Which of these 9 crystals of space group Pnma that contain carbon has a lattice parameter b of 7.220 Å, give or take 0.080 Å? We go through them one by one, computing the lattice parameter b with PET-OMat-S in UPET. The table below gives the mean atomic mass, which we already have for each candidate.

```
candidate  mean atomic mass (u)
Fe3C                       44.9
PbCO3                      53.4
CdCO3                      34.5
Mn3C                       44.2
SrCO3                      29.5
W3C                       140.9
Mo3C                       75.0
Co3C                       47.2
Cr3C                       42.0
```

We lean on earlier results for crystals of space group Pnma that contain carbon here, which show that those with a higher mean atomic mass mostly also have a larger lattice parameter b.

1. Our first pick is PbCO3. It comes out at 5.235 Å.
2. Since that is too low, W3C, with a higher mean atomic mass of 140.9 u, is next. Result: 7.408 Å.
3. The value lies above the target. A crystal with a lower mean atomic mass should help, so Mo3C (75.0 u) is next, giving 7.260 Å.

This is the one we wanted, and the search ends after three runs.